Target: a minimum direct gap of 3.793 eV, within 0.200 eV, among 13 crystals of space group R-3c. Calculations are LDA (VWN) in FLEUR MaX-R8.1, one candidate per run. Before these runs, the structures were relaxed with PBE.

The table below gives the mean atomic mass of each candidate, which I already had.

| candidate | mean atomic mass (u) |
|---|---|
| LaAlO3 | 42.8 |
| GaBiO3 | 65.3 |
| LaRhO3 | 58.0 |
| GaInO3 | 46.5 |
| InF3 | 43.0 |
| Al2O3 | 20.4 |
| LiBiO3 | 52.8 |
| ScF3 | 25.5 |
| TeO3 | 43.9 |
| GaF3 | 31.7 |
| In2O3 | 55.5 |
| WO3 | 58.0 |
| LiNbO3 | 29.6 |

Among crystals of space group R-3c, a higher mean atomic mass has mostly gone with a smaller minimum direct gap in earlier results, so I let that guide the choice.

Candidate 1 is GaBiO3. Result: 2.430 eV. That is too low, so next is a crystal with a lower mean atomic mass: LaRhO3, at 58.0 u. It gives 0.699 eV. I expected LaRhO3 to come closer, but it moved away. The mean atomic mass does not tell the whole story. To bring the value up I chose GaF3, whose mean atomic mass of 31.7 u is lower. Its result is 4.412 eV. Too high. I moved to LaAlO3, whose mean atomic mass is higher (42.8 u), and got 3.996 eV. By a straight line through the last two points, the target lies at a mean atomic mass of about 48.2 u. Of the candidates left, GaInO3 is closest with 46.5 u. It gives 1.175 eV. Linear estimate: mean atomic mass about 43.1 u. Nearest remaining: InF3, 43.0 u. Result: 3.736 eV. Good enough: this crystal meets the target, and it took six runs.